Using RPBE in ABINIT, we calculate the minimum direct gap of one candidate after another from 13 crystals that contain silicon until one comes within 0.1 eV of 1.1 eV. All structures had first been relaxed with PBE, and the calculations were then done on them. The table below gives the mean atomic mass of each candidate, which is known in advance.

| candidate | mean atomic mass (u) |
|---|---|
| Si7GeC8 (P3m1) | 22.8 |
| SiC (Imm2) | 20.0 |
| ZnSiN2 (P3m1) | 30.4 |
| Si2GeN4 (P2_1/m) | 26.4 |
| HfSi7C8 (P3m1) | 29.4 |
| ZrSi7C8 (P3m1) | 24.0 |
| MgSiP2 (I-42d) | 28.6 |
| Ti3Si3N8 (P-6) | 24.3 |
| Si7SnC8 (P3m1) | 25.7 |
| Si4SnC5 (I-4m2) | 29.1 |
| SiC (P3m1) | 20.0 |
| SiO2 (Pna2_1) | 20.0 |
| ZrSiO4 (Cmmm) | 30.6 |

For crystals that contain silicon, previous results indicate that the minimum direct gap is mostly smaller where the mean atomic mass is higher. The search makes use of this when choosing the next crystal. The search begins with Si7GeC8, for which the calculation gives 3.3 eV. The result is above the target. We therefore move to a higher mean atomic mass and take Si4SnC5 (29.1 u), which gives 1.3 eV. The last two results, taken on a straight line, point to a mean atomic mass of about 29.7 u. We therefore take HfSi7C8, whose mean atomic mass of 29.4 u is nearest, and obtain 1.1 eV. This crystal is therefore the one we were looking for, and no further candidates need checking.